The task is to find which of 8 crystals of space group Cmmm has a volume per atom of 12.7 Å³, within 0.7 Å³. The volume per atom is calculated for one candidate at a time with PBE+D3(BJ) in VASP.

Known values of the mean atomic mass for all candidates are given in the following table.

```
candidate	mean atomic mass (u)
KGe2	61.45
CaSe	59.52
Ge	72.63
WBr2Cl2	82.91
C4F	13.41
TiAs	61.39
C3O	13.01
H2Se	27.00
```

The selection uses a trend from earlier results for crystals of space group Cmmm: where the mean atomic mass is higher, the volume per atom is mostly larger.

For CaSe, the first candidate, the calculated volume per atom is 23.5 Å³. Too high. Moving to a lower mean atomic mass, the next run is H2Se (mean atomic mass 27.00 u), with a result of 12.9 Å³. The crystal therefore matches the target, and no further candidates are needed.